Tuning the maximum zone-centre phonon frequency without LO shift of Na3BrCl2 (P-6m2) by biaxial strain in the (0001) plane

At which biaxial strain in the (0001) plane does the maximum zone-centre phonon frequency without LO shift of Na3BrCl2 (P-6m2) reach 239 cm⁻¹, within 1 cm⁻¹? PBEsol calculations in the unnamed plane-wave code answer this. The entries for this crystal cover -3, -1.5, 0, +1.5 and +3 % and no other settings.

Starting at 0 %, the run gives 241 cm⁻¹. Since the result exceeds the target and a single run cannot show the direction, -1.5 % is tried next. The result is 247 cm⁻¹.

Since the last step led away from the target, the search turns to +3 %. The result is 230 cm⁻¹. The target lies between the results at 0 % and +3 %, so +1.5 % is next. It gives 235 cm⁻¹. No available setting meets the target. The neighbouring settings 0 % and +1.5 % bracket 239 cm⁻¹, yet both results fall outside the tolerance. Setting 0 % comes closest with 241 cm⁻¹, and linear interpolation places the target near +0.5 %.